## On the pressure required for a given band gap of InBr (Cmcm)

The question considered here is which pressure gives InBr (Cmcm) a band gap of 0.43 eV, to within 0.04 eV. It is answered with r2SCAN calculations carried out in GPAW. The set of settings at which calculations were possible is limited to 0, 1.5, 3 and 4.5 GPa.

A first run is made at 0 GPa, giving 1.18 eV. A value that is too high at an extreme setting leaves only one direction open. Accordingly, 3 GPa was examined next, and it gave 0.58 eV. The change was in the right direction but insufficient. Continuing in the same direction, a calculation at 4.5 GPa gives 0.41 eV. The result is therefore within the tolerance, and the search concludes. Interpolating between the calculated points, a value of exactly 0.43 eV would correspond to roughly 4.32 GPa.

The runs described above are collected in the following table, in the order in which they were carried out.

| pressure (GPa) | band gap (eV) |
|---|---|
| 0 | 1.18 |
| 3 | 0.58 |
| 4.5 | 0.41 |